Which biaxial strain in the (0001) plane gives CdCu7O8 (P3m1) a density of 6.191 g/cm³ within 0.005 g/cm³? Runs with PBEsol in VASP answer this. Only the settings -1.5, -1, -0.5 and 0 % are available for runs.

Starting at 0 %, the result is 6.130 g/cm³.

Current value: too low. Because stretching a crystal usually lowers its density, the search moves to -1 % and obtains 6.190 g/cm³. The search is complete after two runs, as this result lies within tolerance.